# Crystals with the cubic perovskite structure screened by effective electron mass

This search looked among 12 crystals with the cubic perovskite structure for one with an effective electron mass of 0.21 mₑ, within 0.01 mₑ. Candidates were calculated one after another using PBEsol in VASP.

For each candidate, the minimum direct gap from earlier calculations is given here.

```
candidate	minimum direct gap (eV)
KMgF3	7.5
RbCdF3	4.6
KBaF3	4.4
RbCdBr3	1.2
GaBiO3	1.9
BaHfS3	0.9
CsGeBr3	0.3
RbPbBr3	1.4
AgNbO3	1.6
CsZnCl3	1.6
KCaF3	6.4
CsCdBr3	1.1
```

Earlier results for crystals with the cubic perovskite structure showed that those with a larger minimum direct gap mostly had a larger effective electron mass. This guided the choice of candidates.

The first calculation, for RbCdF3, gave an effective electron mass of 0.42 mₑ.

The result was above the target, and the next candidate was chosen with a smaller minimum direct gap. This was AgNbO3 (1.6 eV), which gave 0.38 mₑ.

Being too high, this pointed to a crystal with a smaller minimum direct gap. The choice was CsGeBr3, with 0.3 eV, and it gave 0.07 mₑ.

From the last two results, a straight line pointed to a minimum direct gap of about 0.9 eV. The remaining crystal closest to this was BaHfS3, with 0.9 eV. Its result was 0.21 mₑ.

With this, the crystal matching 0.21 mₑ had been found, after four runs.